The task is to pick out, from 10 crystals that contain lanthanum, a crystal whose density of states near the Fermi level is 0.45 states/eV per atom within 0.03 states/eV per atom. Candidates are run one after another with PBE in VASP 6.6.1.

The mean atomic mass of each candidate is already known:

```
candidate	structure	mean atomic mass (u)
LaMnFe	Imma	83.23
La2MnFeO6	P4/mmm	48.46
LaHf3Bi5	P-62m	191.03
LaNiO3	R-3c	49.12
CsLaBi	I4/mmm	160.27
LaNiC2	Amm2	55.41
LaSm	R-3m	144.63
La3InSi	Pm-3m	111.93
La2Al2I	P6_3/mmc	91.74
La2HfTe2N2	P-6m2	105.65
```

Within crystals that contain lanthanum, earlier results suggest that a higher mean atomic mass mostly means a higher density of states near the Fermi level. Candidates picked with that in mind.

Started with La2HfTe2N2. Its density of states near the Fermi level comes out at 0.51 states/eV per atom. That is above the target. Moved to a lower mean atomic mass with La2Al2I, at 91.74 u. Result: 0.43 states/eV per atom. This crystal meets the target of 0.45 states/eV per atom. Search ended after two runs.